# Searching crystals that contain arsenic for a given Young's modulus

Among 12 crystals that contain arsenic, we are looking for one with a Young's modulus of 47 GPa, within 3 GPa. We compute the Young's modulus for one crystal after another, using PET-OMat-S+D3(BJ) in UPET.

From earlier calculations, we already know the mean nearest-neighbour distance of each candidate:

| candidate | structure | mean nearest-neighbour distance (Å) |
|---|---|---|
| Ca6SbAsN2 | Fm-3m | 2.58 |
| BaCa2AsP | P4mm | 2.85 |
| In4BSb3As2 | Cm | 2.49 |
| In2AsP | Pmn2_1 | 2.57 |
| Sb2As2Te3SeS2 | P-1 | 2.63 |
| Ga2B2Sb2AsP | Pm | 2.22 |
| GaIn4AsP4 | Cm | 2.49 |
| Al3Ga3Sb3As2P | P31c | 2.47 |
| Al4As3P | R3m | 2.42 |
| Sc4CdAs4S | R3m | 2.57 |
| Al2Ga5InAs8 | Cm | 2.47 |
| Cd2AsBr | R3m | 2.65 |

Among crystals that contain arsenic, earlier results show that a larger mean nearest-neighbour distance mostly comes with a lower Young's modulus. This guides which candidate we try next.

First up is Al2Ga5InAs8, with a Young's modulus of 92 GPa. Too high. Cd2AsBr, whose mean nearest-neighbour distance is 2.65 Å, is larger in mean nearest-neighbour distance and gives 23 GPa. If we draw a straight line through the last two points, the target sits near a mean nearest-neighbour distance of 2.59 Å. The nearest remaining candidate is Ca6SbAsN2, at 2.58 Å, which gives 130 GPa. The linear estimate from the last two results is a mean nearest-neighbour distance of about 2.63 Å. We take Sb2As2Te3SeS2 (2.63 Å), the closest one left, and get 46 GPa. That matches the target of 47 GPa, and we can stop after four runs.